## Determination of the biaxial strain in the (0001) plane at which SiO2 (P3_221) reaches a specified minimum direct gap

The aim is to determine the biaxial strain in the (0001) plane for which SiO2 (P3_221) attains a minimum direct gap of 8.017 eV, within a tolerance of 0.005 eV. The calculations are carried out in VASP with HSE06. The calculations start from structures that had already been relaxed at the PBEsol level. Calculations are available only at the following settings: -1, -0.5, 0, +0.5 and +1 %.

The search begins at 0 %, where the result is 7.990 eV.

Being too low, this value calls for a second run, since the direction cannot be inferred from one point. At +0.5 % the result is 7.968 eV.

A straight line through the last two runs reaches the target at about -0.61 %. The nearest available setting is -0.5 %, which gives 8.014 eV.

The deviation from the target is within the tolerance, and the search stops here.